Adjusting biaxial strain in the (0001) plane to obtain a given band gap for LuTlPI (R3m)

Calculations with PBEsol, run in FLEUR, are used to locate the biaxial strain in the (0001) plane at which the band gap of LuTlPI (R3m) comes to 1.675 eV, with a tolerance of 0.008 eV. Relaxation of the crystal structures had been carried out with PBE+D3(BJ) before the present calculations. Calculations are available at -3.6, -2.4, -1.2 and 0 % and at no other settings.

Starting at 0 % gives a value of 1.531 eV. The first run was placed at one end of the range of settings, and its result came out too low. Only settings on one side are left to try, so the search moves to -1.2 %, which gives 1.608 eV. Drawing a straight line through the two latest points, one expects the target at roughly -2.2 %. At -2.4 %, the nearest setting available, the calculation gives 1.677 eV. With this result inside the tolerance, the search stops here, having taken three runs.